# Setting the strain along [001] under uniaxial stress to reach a target minimum direct gap in VCoSi (half-Heusler)

Using AM05 in SIESTA 5.4.2, we searched for the strain along [001] under uniaxial stress at which VCoSi (half-Heusler) has a minimum direct gap of 0.85 eV, within 0.01 eV. Only 0, +1, +2 and +3 % are available as settings for the runs.

Starting at +2 %, we obtain 0.91 eV. Too high. The next run, at +1 %, shows which way to go: it gives 0.97 eV. From a straight line through the last two results, the target lies at about +3.0 %. At +3 %, the closest setting, the value is 0.85 eV. The result is close enough to 0.85 eV, so no further runs were needed.

The following table gives every run, in the order in which it was carried out.

```
strain (%),minimum direct gap (eV)
2,0.91
1,0.97
3,0.85
```